## Tuning the in-plane stress of Na3Sb (P6_3/mmc) by biaxial strain in the (0001) plane

This entry determines, by rSCAN calculations in GPAW 26.7.0, the biaxial strain in the (0001) plane at which Na3Sb (P6_3/mmc) attains an in-plane stress of 1.1 GPa within 0.1 GPa. For this question I am restricted to runs at -2, -1, +1 and +2 %.

I start at −2 % and obtain −1.3 GPa.

The value so far is too low. Since more stretching needs more tensile stress, I move to −1 %, which gives −0.6 GPa.

From the last two runs, a straight line points to about +1.4 %. At +1 %, the nearest available setting, the result is 0.6 GPa.

On a straight line through the last two runs the target lies at about +1.8 %, so I go to +2 %, the nearest setting on offer. It gives 1.0 GPa.

This meets the target of 1.1 GPa within the tolerance, so no further run is needed.